Which of the crystals of space group P-3m1 that contain nitrogen reaches the wanted elastic constant C11

Which of 12 crystals of space group P-3m1 that contain nitrogen reaches an elastic constant C11 of 333 GPa, within 10 GPa? To answer this, the elastic constant C11 is computed with MACE-MPA-0 in MACE for one candidate at a time.

Earlier calculations already provide the volume per atom for every candidate, and these values are collected in the following table.

```
candidate   volume per atom (Å³)
HfW3Mo2N6                   10.3
Sc5GaN6                     11.2
Li2HfN2                     10.0
Ti4CN3                       9.9
Zr3CN2                      12.5
Nb8Al2C3N3                  12.9
TaMo3N4                     10.2
Nb4CS2N                     13.5
GdY2N3                      15.1
HfTi2CN2                    10.5
Ta4CN3                      10.8
ZrHfTaN3                    11.6
```

Among crystals of space group P-3m1 that contain nitrogen, earlier results show that those with a larger volume per atom mostly have a lower elastic constant C11. This guides the choice of the next candidate.

The search starts with Zr3CN2, and the calculation gives 468 GPa. With the last result too high, GdY2N3 is chosen next for its larger volume per atom of 15.1 Å³. Its calculation gives 316 GPa. This is too low, so the next candidate should have a smaller volume per atom. The choice is Nb4CS2N, whose volume per atom is 13.5 Å³, and it gives 252 GPa. For Nb4CS2N the value moved away from the target, which the rule of thumb did not predict. The volume per atom therefore does not decide the outcome alone, and the search continues. Since the result lies below the target, a crystal with a smaller volume per atom is taken next: Nb8Al2C3N3, at 12.9 Å³, which gives 338 GPa. This crystal satisfies the target within the tolerance, which ends the search after four runs.